**Value of the biaxial strain in the (100) plane for a chosen volume per atom in TiPbN2 (P4/nmm)**

The task is to find the biaxial strain in the (100) plane at which TiPbN2 (P4/nmm) has a volume per atom of 13.522 Å³, within 0.030 Å³, using PBEsol in Quantum ESPRESSO. Calculations are available only at the following settings: -3.6, -2.4, -1.2 and 0 %.

At 0 %, the first run yields 14.071 Å³. Because stretching a crystal usually gives it more volume and the value so far is too high, -2.4 % is the setting to try next. It gives 13.719 Å³.

A straight line through the last two runs reaches the target at about -3.7 %. The nearest available setting, -3.6 %, gives 13.528 Å³. With this value inside the tolerance, the search is complete after three runs.

The table lists each of these runs in sequence.

<table>
<tr><th>strain (%)</th><th>volume per atom (Å³)</th></tr>
<tr><td>0</td><td>14.071</td></tr>
<tr><td>-2.4</td><td>13.719</td></tr>
<tr><td>-3.6</td><td>13.528</td></tr>
</table>